This section seeks, among 12 crystals of four elements, one whose formation energy is -2.514 eV/atom within 0.100 eV/atom. Each candidate is calculated in turn with PBEsol in VASP. The table below lists the volume per atom of each candidate, taken from earlier calculations.

| candidate | structure | volume per atom (Å³) |
|---|---|---|
| ZrHf2SnO8 | P1 | 11.585 |
| CdAg2GeSe4 | I-42m | 25.746 |
| ZrSi3Ge2C2 | Pm | 15.969 |
| Mg2TiSiO6 | R-3 | 9.533 |
| LuMgAlO4 | I4mm | 10.630 |
| Al3In3AsP5 | P3m1 | 23.233 |
| Ca2SiGeO6 | Fm-3m | 9.772 |
| CdAu2GeTe4 | I-42m | 30.923 |
| CsZn4AsN2 | P4/mmm | 17.128 |
| Zr2TaC2N | I4/mmm | 11.877 |
| HfTiN2O | I4mm | 15.481 |
| NbCoIrRu | Pmmm | 13.540 |

As earlier results for crystals of four elements show, those with a larger volume per atom tend to have a higher formation energy, which serves as a guide in choosing candidates. For CdAu2GeTe4, the first candidate, the formation energy comes out as -0.076 eV/atom. Too high a result points to a smaller volume per atom, and CsZn4AsN2, at 17.128 Å³, is calculated next, yielding 0.037 eV/atom. Moving away from the target, the result for CsZn4AsN2 runs against the rule of thumb, and volume per atom evidently is not all that counts. The search goes on. Next comes Ca2SiGeO6, chosen for its smaller volume per atom of 9.772 Å³ because the last result was too high, and it yields -2.656 eV/atom. According to a linear estimate from the last two results, the target lies at a volume per atom of about 10.160 Å³. Among those left, LuMgAlO4 is nearest (10.630 Å³) and gives -2.564 eV/atom. This crystal is therefore the one that was sought.